Screening crystals of three elements for a target c-axis thermal expansion coefficient at 300 K

The search covers 12 crystals of three elements, looking for one with a c-axis thermal expansion coefficient at 300 K of 3.6 ×10⁻⁶/K, within 0.8 ×10⁻⁶/K. Each candidate is calculated separately with PBEsol in VASP 6.6.1. The following table lists the shear modulus of the candidates, known from earlier calculations.

| candidate | structure | shear modulus (GPa) |
|---|---|---|
| ZrTiN2 | P-6m2 | 149.84 |
| K4HgP2 | R-3m | 9.00 |
| B3PN2 | I-4m2 | 253.39 |
| Ta2NbN3 | P-6m2 | 248.43 |
| BaMg2Bi2 | P-3m1 | 22.49 |
| LuTlSe2 | R-3m | 27.66 |
| YTlSe2 | R-3m | 26.10 |
| AlGa3P4 | R3m | 51.30 |
| KNbO2 | P6_3/mmc | 97.09 |
| NaYO2 | R-3m | 56.19 |
| RbLuS2 | R-3m | 30.95 |
| Ga2BSb3 | P3m1 | 37.66 |

Among crystals of three elements, a higher shear modulus has mostly gone with a smaller c-axis thermal expansion coefficient at 300 K in earlier results, and the search uses this to pick candidates.

For K4HgP2, the first candidate, the result is 9.7 ×10⁻⁶/K. The result is too high. Aiming lower, we pick a candidate with a higher shear modulus, namely AlGa3P4 with 51.30 GPa, and obtain 4.6 ×10⁻⁶/K. A straight-line estimate from the last two runs calls for a shear modulus of around 59.59 GPa. Next comes NaYO2, the nearest remaining candidate at 56.19 GPa, which gives 24.1 ×10⁻⁶/K. With NaYO2, the result drifts away from the target instead of toward it, so factors besides shear modulus play a part. The search moves on. Since the result is too high, the search turns to B3PN2, whose shear modulus is higher at 253.39 GPa. Its result is 2.7 ×10⁻⁶/K. The last two results, taken along a straight line, suggest a shear modulus of about 245.10 GPa. Among the remaining candidates, Ta2NbN3 with 248.43 GPa lies closest. Its result is 3.9 ×10⁻⁶/K. The value lies within the tolerance, which makes this crystal the answer to the search.